To find the pressure at which Be4I5Br3 (P1) has a mean nearest-neighbour distance of 2.270 Å (within 0.001 Å), calculations were run with PET-MAD-S 1.6+D3(BJ) using UPET 0.3.1. The data set contains runs for 0, 0.5, 1 and 1.5 GPa, and for no other settings.

A first run is made at 0 GPa. It gives 2.284 Å. So far the value is too high. It is known that pressure usually brings the atoms closer together. This points to 0.5 GPa as the next setting, and the run there gives 2.279 Å. The last two runs define a straight line that meets the target at about 1.40 GPa. The nearest setting available is 1.5 GPa, where the calculation gives 2.270 Å. That lies close enough to the target of 2.270 Å, so no further runs are needed.